Searching among crystals of four elements for a given mean nearest-neighbour distance

We are given 9 crystals of four elements and wish to find one whose mean nearest-neighbour distance lies within 0.0300 Å of 2.6370 Å. The mean nearest-neighbour distance is computed for a single candidate at a time, with r2SCAN in VASP 6.6.1. The mean atomic mass of each candidate is already known and is given in the table below.

\begin{tabular}{lr}
\hline
candidate & mean atomic mass (u) \\
\hline
Sr6BiAsN2 (Fm-3m) & 83.76 \\
Na2TaNbO6 (Pmm2) & 41.58 \\
Li3Fe3NiO8 (R-3m) & 25.00 \\
Rb2GePbO4 (C2) & 64.35 \\
Ba2VSbN4 (P4mm) & 62.92 \\
AlGaCdS4 (I-4) & 48.19 \\
HfNb2Pb3O9 (Cmmm) & 75.33 \\
ZrPtSn2Se8 (C2/m) & 96.29 \\
TaRuWMo (F-43m) & 140.45 \\
\hline
\end{tabular}

In earlier results for crystals of four elements, those with a higher mean atomic mass have mostly had a larger mean nearest-neighbour distance, so we choose candidates with this in mind. The first candidate is HfNb2Pb3O9, whose mean nearest-neighbour distance comes out at 2.1936 Å. That is too low, so we turn to a crystal with a higher mean atomic mass: ZrPtSn2Se8, whose mean atomic mass is 96.29 u. It gives 2.6021 Å. Since the value is too low, we choose TaRuWMo, with a higher mean atomic mass of 140.45 u, and obtain 2.7294 Å. The search closes without a result. Both the rule used to choose candidates and the values computed so far point to a mean atomic mass in the interval from 96.29 u to 140.45 u, and no candidate left untested lies in it. Of the crystals examined, ZrPtSn2Se8 came closest, at 2.6021 Å.